# The mean nearest-neighbour distance of KBrO3 (R3m) as a function of pressure

Using PBEsol in VASP, we looked for the pressure at which the mean nearest-neighbour distance of KBrO3 (R3m) comes to 1.9107 Å, allowing a deviation of 0.0004 Å. Calculations are available only at 0, 1.5, 3 and 4.5 GPa, so the answer is limited to these settings.

Starting at 0 GPa, we obtain 1.9154 Å.

It is known that pressure usually brings the atoms closer together. As the value so far is too high, the search turned to 3 GPa, where the result was 1.9108 Å.

This lies within the tolerance around the target of 1.9107 Å, so the search ends after two runs.